**A crystal with a chosen band gap from among crystals of space group P-4m2**

The task is to find one of 9 crystals of space group P-4m2 whose band gap is 1.0 eV, within 0.1 eV. The band gap is obtained from calculations with r2SCAN+rVV10 in VASP, made for a single candidate at a time. All structures had first been relaxed with LDA, and the present calculations were carried out on these relaxed structures. The table below lists the mean atomic mass, already known, for each of the candidates.

```json
[
  {"candidate": "LuNbSe2O2", "mean atomic mass (u)": 76},
  {"candidate": "NbAlO4", "mean atomic mass (u)": 31},
  {"candidate": "Au2PdSn2Sb", "mean atomic mass (u)": 143},
  {"candidate": "TiNbO4", "mean atomic mass (u)": 34},
  {"candidate": "In2Au2PdSb", "mean atomic mass (u)": 142},
  {"candidate": "YNbO4", "mean atomic mass (u)": 41},
  {"candidate": "Cd2TeSe", "mean atomic mass (u)": 108},
  {"candidate": "LuNbO4", "mean atomic mass (u)": 55},
  {"candidate": "ScNbO4", "mean atomic mass (u)": 34}
]
```

Earlier results for crystals of space group P-4m2 show that those with a higher mean atomic mass mostly have a smaller band gap. This guides the choice among the candidates.

We begin with LuNbO4, for which the calculation gives 2.2 eV.

Since the result exceeds the target, we turn to a higher mean atomic mass and take Cd2TeSe, with 108 u, which gives 1.0 eV.

The value lies within the tolerance, so this is the crystal the search was meant to find.